Calculations with r2SCAN0, performed in the unnamed plane-wave code, are used to find the biaxial strain in the (001) plane at which Na3VO4 (I-42m) has a minimum direct gap of 6.76 eV, allowing a deviation of 0.01 eV. The crystal structures were relaxed beforehand with a different method, PBEsol. Calculations are available only at the settings 0, +0.8, +1.6 and +2.4 %.

The search begins at 0 %, where the result is 6.79 eV. First run: extreme setting, value too high. Only the settings on one side remain, so +0.8 % comes next. Result: 6.76 eV. That result is within the tolerance, and the search is complete after two runs.